Aim: find the volume per atom at which InP (zinc blende) has a band gap of 2.69 eV, within 0.04 eV. The runs use r2SCAN0 in the unnamed plane-wave code. For reference, the available settings are 23.657, 24.16, 24.663, 25.67, 25.772, 26.174 and 26.677 Å³, and no others.

First run at 25.772 Å³: 2.21 eV. The value is below the target. With only one point the direction is unknown, so we try 26.677 Å³, which gives 2.07 eV.

Moving that way took us away from the target. At 24.663 Å³, on the other side, the result is 2.58 eV. Drawing a straight line through the last two points puts the target near 24.23 Å³. We run the nearest available setting, 24.16 Å³, and get 2.71 eV. This meets the target of 2.69 eV to within the tolerance, and the search ends.